# Control of density in Al3InAs2P2 (Pmm2) by biaxial strain in the (010) plane

Using GPAW 26.7.0 at the PBEsol level, we search for the biaxial strain in the (010) plane at which Al3InAs2P2 (Pmm2) attains a density of 3.56 g/cm³, to within 0.01 g/cm³. No settings other than -1.5, 0, +1.5 and +3 % were included in the calculations.

At 0 %, the first run returns 3.71 g/cm³.
The result to date is too high. It is established that stretching a crystal usually lowers its density, so the search continues with +3 %, for which a value of 3.56 g/cm³ is obtained.
The result agrees with 3.56 g/cm³ to within the tolerance, so the search ends here, after two runs in total.